## Crystals that contain lanthanum: search for a given density

Among 12 crystals that contain lanthanum, we looked for a density of 6.214 g/cm³ to within 0.200 g/cm³, calculating one candidate at a time with PBE in the unnamed plane-wave code.

The mean atomic mass was already known for every candidate and is listed below.

```
candidate,mean atomic mass (u)
LaAl3Ag (Cmcm),65.5
LaAl2Sb2 (P-3m1),87.3
La3Fe (Im-3m),118.1
Yb2LaAl2 (I4/mmm),107.8
LaOs3 (Cu3Au type),177.4
La5N (P6/mmm),118.1
LaTa2GeN3 (P1),87.9
LaHfO (P4/mmm),111.1
CaLa2Cd3 (P6/mmm),109.2
LaScF2 (P4/mmm),55.5
La2O3 (I-4m2),65.2
La3O (Im-3m),108.2
```

For crystals that contain lanthanum, earlier results indicated that the density is mostly higher where the mean atomic mass is higher. The choice was guided by this. For LaOs3, the first candidate, the result was 16.521 g/cm³. This was too high, so a crystal with a lower mean atomic mass came next: LaAl3Ag, whose mean atomic mass is 65.5 u. It gave 5.141 g/cm³. This was too low, so a crystal with a higher mean atomic mass came next: LaAl2Sb2, whose mean atomic mass is 87.3 u. It gave 5.152 g/cm³. Since the result was too low, we chose La3O, with a higher mean atomic mass (108.2 u). Its result was 7.180 g/cm³. A linear estimate gave about 98.2 u for the mean atomic mass. The closest candidate left was Yb2LaAl2, with 107.8 u, and it came out at 6.212 g/cm³. It was within the tolerance, so this crystal was the one sought and the search stopped.